# Search among crystals of space group P4/mmm for a target density

The aim is to find, among 13 crystals of space group P4/mmm, one with a density of 5.04 g/cm³, within 0.30 g/cm³. Candidates are calculated one after the other with LAK in VASP 6.6.1. The candidates and their known mean atomic masses:

| candidate | mean atomic mass (u) |
|---|---|
| AlNi5As | 56 |
| BaZrAl2O6 | 38 |
| VPt | 123 |
| NiRuSi4 | 45 |
| Ni5GeAs | 63 |
| BaZr2PbO6 | 62 |
| Na2BrCl | 40 |
| Sr2NbInO6 | 48 |
| Ba2LaTaO6 | 69 |
| HfAl2PbO6 | 54 |
| TaNbRu2 | 119 |
| Al2NiRu | 53 |
| NaLaTi2O6 | 35 |

Previous results on crystals of space group P4/mmm indicate that the density is mostly higher when the mean atomic mass is higher. This trend directs the search.

1. First, HfAl2PbO6 is calculated. Result: 8.67 g/cm³.
2. Too high. A crystal with a lower mean atomic mass is chosen, NaLaTi2O6 (35 u), and gives 4.90 g/cm³.

This crystal is the one sought, and the search stops after two runs.